A search for a target volume per atom of Al4SbAs3 (Pmm2) by adjusting the biaxial strain in the (100) plane

The aim is to find the biaxial strain in the (100) plane at which the volume per atom of Al4SbAs3 (Pmm2) reaches 24.110 Å³, within 0.040 Å³. Calculations with PBEsol in GPAW are used to answer this. The choice is limited to -2.4, -1.6, -0.8 and 0 %, because runs were possible only at these settings.

At 0 %, the first calculation gives 24.395 Å³. Up to this point the value was too high. It is known that stretching a crystal usually gives it more volume, so the search moved to -1.6 % and obtained 23.880 Å³.

From a straight line through the last two runs, the target should be reached near -0.89 %. The run at -0.8 %, the nearest available setting, gives 24.134 Å³. This is within the tolerance, so the search ended after three runs.